Among 9 crystals of space group P4/mbm, a crystal with a volume per atom of 22.01 Å³ within 0.60 Å³ is sought. The volume per atom is calculated for one candidate at a time, with PBEsol in Quantum ESPRESSO 7.5. For every candidate, the mean atomic mass is available in advance, as listed here.

| candidate | mean atomic mass (u) |
|---|---|
| Sr2RuSnO6 | 49 |
| Ca2Au2Pb | 136 |
| Cs2ClF | 80 |
| Ta3Be2 | 112 |
| YB2C2 | 27 |
| LaB2C2 | 37 |
| ScB2C2 | 18 |
| Y2MgGe2 | 69 |
| ZrTiPb2O6 | 65 |

A trend is known from earlier results for crystals of space group P4/mbm: a higher mean atomic mass mostly goes with a larger volume per atom. It is applied here to guide the choice. The first candidate is ScB2C2, with a calculated volume per atom of 8.85 Å³. With the result too low, Y2MgGe2 is calculated next, as its mean atomic mass of 69 u is higher. The value obtained is 21.73 Å³. This result is close enough to 22.01 Å³, and the crystal is taken as the one sought. In total, two runs were made.